# Strain along [001] under uniaxial stress as a control on the volume per atom of Hf4N3 (I4/mmm)

The aim is to find the strain along [001] under uniaxial stress at which Hf4N3 (I4/mmm) attains a volume per atom of 13.014 Å³, to within 0.010 Å³. Calculations with PBEsol in Quantum ESPRESSO 7.5 provide the answer. We restrict the runs to -1.5, -0.75, 0, +0.75 and +1.5 %, and no intermediate settings are computed.

The first run, at 0 %, gives 12.986 Å³. The value so far is too low. Since stretching a crystal usually gives it more volume, the search moves to +1.5 %, which gives 13.096 Å³. The results at 0 % and +1.5 % fall on either side of the target. A run at +0.75 %, in between, gives 13.040 Å³. The target of 13.014 Å³ falls between the results for 0 % and +0.75 %, and no setting lies between these two. Neither result is within the tolerance. The best available choice is +0.75 %, with 13.040 Å³, while a straight line between the two results reaches the target at about +0.39 %.